### Finding the share of Ga replaced by Al at which NbGa3 (I4/mmm) reaches a set lattice parameter a

At which share of Ga replaced by Al does the lattice parameter a of NbGa3 (I4/mmm) reach 5.424 Å, within 0.003 Å? We answer this with PBE calculations in VASP. The settings available for the runs are 0, 16.7, 66.7, 83.3 and 100 %, and no others.

The search opens with a run at 83.3 %, which gives 5.434 Å. That is too high. One run does not show which way to go, so a second run follows at 16.7 %. It gives 5.415 Å. Following a straight line through the two latest results, the target should lie near 48 %. The run at 66.7 %, the nearest setting, gives 5.419 Å. The search stops here. The results for 66.7 % and 83.3 %, adjacent settings, enclose the target of 5.424 Å, but neither is close enough. We record 66.7 %, with 5.419 Å, as the closest, and estimate by linear interpolation that the target would be reached at about 72 %.